We look for the pressure that brings the mean nearest-neighbour distance of Ga2BiAs (P-4m2) to 2.711 Å, within 0.001 Å, using LDA calculations in SIESTA. The accessible settings are limited to 0, 0.5, 1, 1.5 and 2 GPa.

A first run at 0 GPa yields 2.721 Å.

The result so far is too high. As pressure usually brings the atoms closer together, the search moves to 1 GPa, which yields 2.711 Å. This matches the target of 2.711 Å within the tolerance, so the search ends after two runs.